# Finding the pressure that gives TaS2 (CdI2 type) a chosen Fermi velocity

Using r2SCAN+rVV10 in VASP 6.6.1, we look for the pressure at which TaS2 (CdI2 type) has a Fermi velocity of 5.386 ×10⁵ m/s, give or take 0.030 ×10⁵ m/s. Runs are limited to 0, 2, 4 and 8 GPa, and no other setting can be chosen.

We start at 2 GPa and obtain 5.560 ×10⁵ m/s. Since the result is too high and a single point says nothing about the direction, we add a run at 0 GPa, which gives 5.399 ×10⁵ m/s. With that, the target is reached within the tolerance and the workflow stops.